Runs with PBEsol in GPAW search for the biaxial strain in the (001) plane that brings the minimum direct gap of AgAuF4 (I4/mcm) to 0.696 eV, within 0.006 eV. At -2, -1, 0, +1 and +2 % a run is possible, and at no other setting.

At 0 %, the first result is 0.721 eV. Above target. A second run at +1 % is needed to see the direction, and it gives 0.751 eV. By a linear estimate, the target lies near -0.8 %. The next run uses the nearest setting, -1 %, and returns 0.693 eV. Here the search ends, since the result is within the tolerance.